# Finding the biaxial strain in the (0001) plane that gives LaTi2BiO6 (R32) the wanted density of states near the Fermi level

The goal is a density of states near the Fermi level of 0.45 states/eV per atom, within 0.01 states/eV per atom, for LaTi2BiO6 (R32). The setting to adjust is the biaxial strain in the (0001) plane, and each run uses LDA in VASP. Structures were not relaxed with the method used here but earlier, with r2SCAN. The settings that can be run are -0.8, 0, +0.8 and +1.6 %, and nothing in between.

Starting at 0 %, the result is 0.42 states/eV per atom. With the result below the target and only one run done, the direction is unclear. A run at +1.6 % gives 0.37 states/eV per atom.

The last two runs, joined by a straight line, point to about -0.96 %. At -0.8 %, the nearest setting available, the result is 0.45 states/eV per atom. With this, the result is within the tolerance and we stop after three runs.

All the runs from this section are collected in the following table, in the order they were carried out.

```json
[
  {"strain (%)": 0, "DOS within 0.2 eV of the Fermi level (states/eV per atom)": 0.42},
  {"strain (%)": 1.6, "DOS within 0.2 eV of the Fermi level (states/eV per atom)": 0.37},
  {"strain (%)": -0.8, "DOS within 0.2 eV of the Fermi level (states/eV per atom)": 0.45}
]
```